The task is to find, among 13 crystals that contain boron, a crystal with an effective hole mass of 2.189 mₑ to within 0.080 mₑ. Each candidate is calculated in turn with PBEsol in Quantum ESPRESSO.

The table below gives the band gap of each candidate, taken from earlier calculations.

| candidate | structure | band gap (eV) |
|---|---|---|
| Al2Ga2B3As7 | I-4m2 | 0.556 |
| GaInB2N4 | Cm | 1.908 |
| Sc2BN3 | P6_3mc | 2.270 |
| B6PN5 | R3 | 3.489 |
| LiBO2 | P2_1/c | 5.477 |
| Ga3BP4 | P-43m | 1.118 |
| AlB3P4 | Cm | 0.297 |
| B6Bi | R-3m | 0.756 |
| YSc3B4O12 | R32 | 4.600 |
| BPSe4 | I-4 | 0.915 |
| Al3GaB2P6 | P31m | 0.825 |
| MgZrB2O6 | R-3 | 4.298 |
| VBe2BO6 | R3 | 2.993 |

Previous results for crystals that contain boron suggest that their effective hole mass mostly rises with the band gap, being larger where the band gap is larger. This relation guided which candidates were tried. We begin with B6Bi, which gives 0.477 mₑ. With the result too low, the search moves to MgZrB2O6, whose band gap of 4.298 eV is larger, and obtains 2.203 mₑ. That places it within the tolerance, and the search concludes after two runs.